Task: find the share of In replaced by Al at which the formation energy of In4Sb3N (P-43m) reached −0.0304 eV/atom, within 0.0100 eV/atom. Calculations were run with PBEsol in VASP. Only the settings 0, 25, 50, 75 and 100 % were available for runs.

Run 1 was made at 25 % and gave 0.0385 eV/atom.

Too high. With only one point the direction was not known, so a second run followed at 50 %, giving −0.0316 eV/atom.

This result was close enough to the target of −0.0304 eV/atom, within the tolerance, and the search was finished.